PET-OMat-S calculations in UPET, one candidate at a time, seek a mean nearest-neighbour distance of 2.56 Å (within 0.02 Å) among 12 crystals that contain sulfur. The table gives the mean atomic mass, already known, for every candidate.

```
candidate    structure  mean atomic mass (u)
Cd3Se2S           C2/m                 87.87
GeBiSbS4         I-4m2                 75.94
AuBiS2            Amm2                117.52
Be3Pb3Se4S2       P4mm                 85.72
Cr3S4             C2/m                 40.60
Mg2Hg4SeS5        P3m1                 90.85
Ba2TaAsS6          R-3                 72.29
Sc2GeS4          I-4m2                 41.54
Zn4PbS5         I4/mmm                 62.90
HfTiSi2S8        I-4m2                 44.92
HgSnTeS         P4/mmm                119.74
GeS2            P6_222                 45.58
```

For crystals that contain sulfur, earlier results link a higher mean atomic mass mostly to a larger mean nearest-neighbour distance. The search uses this to choose candidates.

The first candidate is HfTiSi2S8, with a mean nearest-neighbour distance of 2.21 Å. To bring the value up, Mg2Hg4SeS5 with a higher mean atomic mass (90.85 u) is calculated next: 2.54 Å. The value falls inside the tolerance, so the search stops with this crystal.